**A search over crystals that contain manganese for a chosen net spin moment per atom**

The task is to find, among 13 crystals that contain manganese, a crystal whose net spin moment per atom is 0.67 μB to within 0.06 μB. Each candidate is calculated in turn with PBE, using VASP 6.6.1. Earlier calculations already give the density of states near the Fermi level for each candidate, as listed in the following table.

\begin{tabular}{lr}
\hline
candidate & DOS within 0.2 eV of the Fermi level (states/eV per atom) \\
\hline
MnFeCo3Pd3 (P4mm) & 0.9 \\
BaMnGe (P4/nmm) & 0.5 \\
YMnSi (P4/nmm) & 0.7 \\
Mn2In2N3Cl3 (P-6m2) & 0.2 \\
Mn6Zn2BN (P4/mmm) & 0.6 \\
MnAlPtSn (F-43m) & 0.6 \\
Mn6Hg2CN (P4/mmm) & 0.7 \\
MnO2 (fluorite) & 0.3 \\
MnRh2Ge (Heusler) & 0.5 \\
MnFe2Ni3 (P2/m) & 0.7 \\
GdMnPb (P6\_3/mmc) & 1.6 \\
MnPd (NiAs type) & 0.7 \\
Mn2AlAs (P2\_1) & 0.6 \\
\hline
\end{tabular}

Among crystals that contain manganese, earlier results show that the net spin moment per atom is mostly larger when the density of states near the Fermi level is higher, which gives us a sensible order in which to test the candidates. Our first choice is MnPd. Its net spin moment per atom is 2.13 μB. Since we are above the target, the next candidate should have a lower density of states near the Fermi level. We choose Mn2In2N3Cl3, whose density of states near the Fermi level is 0.2 states/eV per atom, and get 0.67 μB. The search among the crystals is complete, since this one meets the target of 0.67 μB.